At which thickness of a film with (100) faces does the work function of YScSb (P4/nmm) reach 3.54 eV, within 0.01 eV? Calculations with PBEsol in the unnamed code answer this. Calculations can only be carried out at the following settings: 4.3, 6.4, 8.6 and 10.7 Å.

We start at 6.4 Å. The result is 3.48 eV. The first result falls short of the target. A second point is needed to see the direction, so we calculate at 10.7 Å and get 3.54 eV. The result at 10.7 Å, 3.54 eV, lies close enough to 3.54 eV. The search ends here.